Picking one of the films that contain zinc by its surface energy

Here we ask which of 11 films that contain zinc comes within 0.01 J/m² of a surface energy of 0.76 J/m². Calculations with Stillinger-Weber in LAMMPS 22 Jul 2025 are run for one candidate after another. From earlier calculations, we already know the mean nearest-neighbour distance of each candidate. The table below lists these values.

| candidate | crystal structure | film | mean nearest-neighbour distance (Å) |
|---|---|---|---|
| ZnHgS2(11-20) | P3m1 | 8.0 Å | 2.39 |
| Zn5Te3Se2(11-20) | R3m | 8.5 Å | 2.54 |
| ZnCd2SeS2(010) | Imm2 | 8.3 Å | 2.47 |
| Zn5Te2Se3(100) | Imm2 | 8.2 Å | 2.50 |
| Zn2SeS(11-20) | P3m1 | 9.7 Å | 2.38 |
| Zn3Se2S(100) | Cmc2_1 | 11.7 Å | 2.39 |
| Zn2CdSeS2(100) | Imm2 | 8.0 Å | 2.40 |
| ZnCdTeSe(11-20) | R3m | 6.3 Å | 2.56 |
| ZnCdHgS3(010) | Cm | 8.1 Å | 2.41 |
| Zn4CdS5(11-20) | R3m | 7.7 Å | 2.35 |
| ZnCdSe2(11-20) | R3m | 8.3 Å | 2.49 |

Among films that contain zinc, a larger mean nearest-neighbour distance usually goes with a lower surface energy, according to earlier results. This helps us decide which candidate to try next.

The search opens with Zn3Se2S(100), whose calculated surface energy is 0.98 J/m².

We are too high, which points to a crystal with a larger mean nearest-neighbour distance. With 2.50 Å, Zn5Te2Se3(100) fits, and it gives 0.82 J/m².

A straight line through the last two results puts the target at a mean nearest-neighbour distance of about 2.54 Å. Of the candidates left, Zn5Te3Se2(11-20) comes nearest (2.54 Å), and it gives 0.76 J/m².

That makes this crystal the one we wanted, and the search is done.